The aim was to find which of 11 crystals of space group Amm2 that contain oxygen had a band gap of 1.4 eV, within 0.1 eV. The band gap was calculated for one candidate at a time with PBEsol in VASP 6.6.1. The table below lists the formation energy of the candidates, taken from earlier calculations.

```
candidate   formation energy (eV/atom)
Ca2TiSnO6                       −2.713
La4CrWO12                       −2.920
BaZr3Pb2O9                      −2.840
KZr2AlO6                        −2.885
KZr2TiO6                        −2.820
BaSrTa2O6                       −2.817
CrW2CO2                         −0.609
SrZr3Pb2O9                      −2.834
Ba2ZrTiO6                       −3.304
CaZr3Pb2O9                      −2.810
HfTiAl4O10                      −3.194
```

In earlier results for crystals of space group Amm2 that contain oxygen, those with a higher formation energy mostly had a smaller band gap, and this trend guided the search.

The first calculation, for BaZr3Pb2O9, gave a band gap of 3.2 eV. The result was above the target, and the next candidate was chosen with a higher formation energy. This was Ca2TiSnO6 (−2.713 eV/atom), which gave 2.6 eV. This was too high, so a crystal with a higher formation energy came next: CrW2CO2, with a formation energy of −0.609 eV/atom. It gave 0.0 eV. The search ended without a match. Based on the results obtained and the rule that guided the search, the wanted crystal was expected to have a formation energy between −2.713 eV/atom and −0.609 eV/atom, but none of the untried candidates fell in that range. The closest result was that of Ca2TiSnO6, at 2.6 eV.